**Exercise: choosing from crystals that contain gallium by Debye temperature**

Using PET-OMAD-S in UPET 0.3.1, we calculated the Debye temperature of one candidate at a time, looking among 10 crystals that contain gallium for a value of 140.8 K within 30.0 K.

Before the search, we gathered the volume per atom of each candidate from earlier calculations:

| candidate | structure | volume per atom (Å³) |
|---|---|---|
| Ga2CdSe4 | I-4 | 25.3 |
| Sc3GaN4 | Pm-3m | 10.8 |
| GaInSbN | Pmm2 | 20.9 |
| Ga2Tl2Te3Se | Cmmm | 28.5 |
| Ga3CdPt2 | Pn-3m | 18.4 |
| Al2GaN3 | P-3m1 | 8.7 |
| Zn3GaN4 | P-43m | 11.5 |
| Ga4SbAs2P | P-42m | 23.4 |
| Ga2InP3 | Imm2 | 21.8 |
| AlGaIn4P6 | Cm | 23.6 |

The choice was guided by earlier results for crystals that contain gallium: among them, a larger volume per atom mostly came with a lower Debye temperature. Starting with Al2GaN3, we found a Debye temperature of 929.6 K. Since the last result was too high, a candidate with a larger volume per atom was taken. For Ga2Tl2Te3Se (28.5 Å³), 149.6 K was obtained. With the value inside the tolerance around the target of 140.8 K, this crystal was the answer, found after two runs.